**Finding a crystal with a chosen volume per atom among crystals that contain potassium**

Using AM05 in SIESTA, we calculate the volume per atom of 11 crystals that contain potassium one after the other until one of them comes within 1.000 Å³ of 33.279 Å³. Below are the candidates together with their known mean atomic mass.

```
candidate           mean atomic mass (u)
CsKAu2 (P4/mmm)                      141
KI (rock salt)                        83
KCdI2Br (P4/mmm)                      97
K6SeC (R-3m)                          41
KLaTi2O6 (Amm2)                       37
KLaTiO4 (P4/nmm)                      41
KCaZrNbO6 (F-43m)                     36
CsK2P (Heusler)                       61
KAu (CsCl type)                      118
Rb3K3Cu2O2 (P-4m2)                    53
KLaZr2O6 (I-42m)                      46
```

To choose among the candidates, we relied on a trend seen in earlier results for crystals that contain potassium: a higher mean atomic mass mostly comes with a larger volume per atom.

First we calculate KCdI2Br and obtain 38.708 Å³. Since the value is too high, the next choice is CsK2P, with a lower mean atomic mass of 61 u. Its result is 33.552 Å³. This is within the tolerance of the target value, so this crystal is the one we wanted and no further candidates need to be checked.